Candidate selection for a required elastic constant C33 among crystals that contain carbon

Which of 12 crystals that contain carbon has an elastic constant C33 of 123.13 GPa, within 10.00 GPa? Candidates are calculated one by one, using MACE-MPA-0 in MACE. Previous calculations provide the formation energy for each candidate, as follows.

```
candidate    structure  formation energy (eV/atom)
GeSiC2            P3m1                       0.081
ZrHf2TiC2N2     P4/mmm                      −1.401
FeCo2SnC        P4/mmm                      −0.012
Hf2Si3C5          P3m1                      −0.128
ZrAlSiC         P4/mmm                       0.166
Nb4ZnPbC2        P-6m2                      −0.341
Zr3C2N           P-3m1                      −1.211
CaC2            I4/mmm                      −0.078
TiTaNb2C4       P4/mmm                      −0.682
MoSiC2           P-4m2                       0.228
MoC             P6_3mc                       0.330
Zr2Hf3CN4          R3m                      −1.652
```

Earlier results for crystals that contain carbon show that those with a higher formation energy mostly have a lower elastic constant C33. This guides the choice of candidates.

The first candidate is Zr2Hf3CN4, with an elastic constant C33 of 430.76 GPa.

The value exceeds the target. We therefore moved to Nb4ZnPbC2, whose formation energy is higher at −0.341 eV/atom, and obtained 188.10 GPa.

The last two results, joined by a straight line, point to a formation energy of about 0.010 eV/atom. FeCo2SnC, with −0.012 eV/atom, is the closest remaining candidate and gives 390.80 GPa.

The result for FeCo2SnC does not follow the trend with formation energy, so the formation energy is clearly not all that counts. Since the value is too high, the search moves to a higher formation energy and takes MoC (0.330 eV/atom), which yields 117.72 GPa.

This crystal fits the target, and the search stops here.